**Biaxial strain in the (001) plane required for a given volume per atom of Ba2ZrTiO6 (P4/mmm)**

Calculations with PET-OMAD-S+D3(BJ), carried out in UPET 0.3.1, are used to find the biaxial strain in the (001) plane that brings the volume per atom of Ba2ZrTiO6 (P4/mmm) to 12.837 Å³, within 0.060 Å³. The data cover the settings -3, -1.5, 0, +1.5 and +3 % and no others.

The search begins at 0 %, with a result of 13.360 Å³. It is known that stretching a crystal usually gives it more volume. With the current value too high, the next run uses -3 % and yields 12.801 Å³.

With that, the result lies within the tolerance, and the search stops after two runs. For exactly 12.837 Å³, interpolating between runs gives a setting of about -2.81 %.